The question addressed here is which biaxial strain in the (0001) plane yields a band gap of 0.516 eV for YGe2SbTe5 (P3m1), within 0.004 eV. It is answered by rev-vdW-DF2 calculations in VASP. The settings accessible to the calculations are restricted to -1.5, -0.75, 0, +0.75 and +1.5 %.

Starting at 0 %, the calculation yields 0.501 eV. With the value too low and the direction of change not yet known, a second setting, -0.75 %, is tried. This gives 0.515 eV. Since the deviation from 0.516 eV is within the tolerance, this setting was accepted and the search was terminated after two runs.